Target: a Fermi velocity of 12.686 ×10⁵ m/s for Sn (I4_1/amd), within 0.020 ×10⁵ m/s. Setting: biaxial strain in the (001) plane. Method: PBE+D3(BJ) in Quantum ESPRESSO 7.5. Calculations are available only at -1, 0, +1 and +2 %.

The first run, at 0 %, gives 12.829 ×10⁵ m/s. This is too high. One run does not show which way to go. A second run at +2 % gives 12.524 ×10⁵ m/s. A straight line through the last two points meets the target near +0.9 %. We take +1 %, the nearest setting, which gives 12.695 ×10⁵ m/s. The target is reached at +1 %, with 12.695 ×10⁵ m/s. In total, we made three runs.